At what pressure does the volume per atom of Al3Cu4Ru3 (Pm) reach 12.22 Å³, to within 0.03 Å³? This question is addressed here by calculations with r2SCAN in VASP 6.6.1. The set of settings at which calculations were possible is limited to 0, 2.5, 5 and 10 GPa.

The first calculation, at 0 GPa, gives 12.85 Å³.
The value obtained so far is too high. Since pressure lowers the volume per atom, the next run uses 2.5 GPa, which gives 12.67 Å³.
Drawing a straight line through the two most recent results suggests about 8.8 GPa. The run is therefore made at 10 GPa, the nearest available setting, and yields 12.23 Å³.
The result is therefore within the tolerance, and the search concludes.